## Which of the crystals that contain indium has the wanted effective electron mass

The search covers 10 crystals that contain indium. The goal is an effective electron mass of 0.04 mₑ, within 0.01 mₑ. Each candidate is calculated in turn with PBEsol in VASP 6.6.1.

Earlier calculations provide the band gap of every candidate. The table shows them.

| candidate | structure | band gap (eV) |
|---|---|---|
| Al5InSb5As | Pm | 0.7 |
| ScGaIn4N6 | P3 | 0.9 |
| AlGa3In2As5P | Cm | 0.4 |
| Sc4InN5 | C2/m | 0.7 |
| AlGaIn3P5 | Imm2 | 1.1 |
| Al2GaIn2As5 | Cm | 0.5 |
| Al2GaInSbAs3 | P1 | 0.6 |
| YAl2InO6 | P-3m1 | 2.6 |
| Al2Ga3InAs4N2 | Cm | 0.7 |
| ScInB2O6 | R32 | 3.7 |

Earlier results on crystals that contain indium give a trend. Where the band gap is larger, the effective electron mass is mostly larger. The choice of candidate follows it.

1. The first calculation, for Sc4InN5, gives 0.40 mₑ.
2. The value is too high. So the next pick is AlGa3In2As5P, whose band gap is smaller, at 0.4 eV. It gives 0.04 mₑ.

This is the crystal that was sought. The search ends.